# Finding a crystal with a chosen band gap among crystals that contain cadmium

Which of 13 crystals that contain cadmium has a band gap of 0.893 eV, within 0.040 eV? We calculate the band gap for one candidate at a time. Each run uses LDA in Quantum ESPRESSO. The structures used here come from an earlier relaxation with r2SCAN. Each candidate comes with a known mean atomic mass. Here are the values.

| candidate | structure | mean atomic mass (u) |
|---|---|---|
| Cd3Te2Se | Imm2 | 111.90 |
| Zn2CdSe2S | Imm2 | 72.20 |
| Zn4CdSeS4 | Cm | 58.11 |
| HgCdTe2 | P3m1 | 142.05 |
| Cd3As2 | Pn-3m | 97.41 |
| ZnCd3Te3Se | R3m | 108.05 |
| GaCd2AgSe2S2 | Fmm2 | 78.06 |
| Cd3Sb2 | Pn-3m | 116.15 |
| KCdI3 | cubic perovskite | 106.44 |
| HfCd4SnO8 | P2/m | 62.49 |
| ZnCd2HgS4 | P1 | 77.38 |
| ZnCd3Se2S2 | Pmm2 | 78.08 |
| CdZnS2 | P3m1 | 60.48 |

We know something about crystals that contain cadmium from earlier results. When their mean atomic mass rises, their band gap mostly falls. So a candidate with a higher mean atomic mass likely has a smaller band gap.

1. We start with Zn4CdSeS4. The result is 1.317 eV.
2. We are above the target. Next is ZnCd3Se2S2, with a higher mean atomic mass of 78.08 u. Its result is 0.552 eV.
3. A linear estimate from the last two results points to a mean atomic mass near 69.18 u. The closest remaining candidate is Zn2CdSe2S (72.20 u). The result is 0.764 eV.
4. The last two results give a linear estimate. The target should lie at a mean atomic mass of about 68.62 u. Among those left, HfCd4SnO8 is closest at 62.49 u. It yields 0.895 eV.

The value agrees with 0.893 eV within the tolerance. So this crystal is the one we wanted.